## Search over share of Sn replaced by Si for a target mean nearest-neighbour distance in GeSn (Pmma)

This search looks for the share of Sn replaced by Si at which GeSn (Pmma) has a mean nearest-neighbour distance of 2.465 Å, within 0.020 Å. Each run uses AM05 in VASP. Runs are available only at 0, 25, 50, 75 and 100 %.

The first run, at 50 %, gives 2.499 Å. This is too high. One run does not show which way to go, so a second run is made at 100 %. It gives 2.389 Å.

The last two runs, joined by a straight line, point to about 65 %. The next run is at 75 %, the nearest setting. It gives 2.418 Å. The result for 50 % lies on one side of 2.465 Å, and the result for 75 % lies on the other. No setting lies between 50 % and 75 %. Neither result is close enough. The nearer result belongs to 50 % and is 2.499 Å. A linear estimate for the target setting is about 60 %.

Each run described above appears in the table below. The order is the order of computation.

```json
[
  {"share replaced (%)": 50, "mean nearest-neighbour distance (Å)": 2.499},
  {"share replaced (%)": 100, "mean nearest-neighbour distance (Å)": 2.389},
  {"share replaced (%)": 75, "mean nearest-neighbour distance (Å)": 2.418}
]
```